**Finding the share of Se replaced by S that gives TlSe (I4/mcm) the wanted volume per atom**

Goal: find the share of Se replaced by S at which TlSe (I4/mcm) has a volume per atom of 30.41 Å³, give or take 0.10 Å³. Method: PET-OMat-S in UPET. For this check, the available settings are 0, 25, 50, 75 and 100 %, so the answer has to come from one of those.

First run at 25 %: 29.77 Å³.

The value is below the target, but one run says nothing about the slope. A second run at 75 % gives 28.47 Å³.

A linear estimate gives about 0 %. The closest available setting is 0 %, with 30.39 Å³.

Good enough. The search ends here, after three runs in total.

Below is the full list of runs, in the order I made them.

| share replaced (%) | volume per atom (Å³) |
|---|---|
| 25 | 29.77 |
| 75 | 28.47 |
| 0 | 30.39 |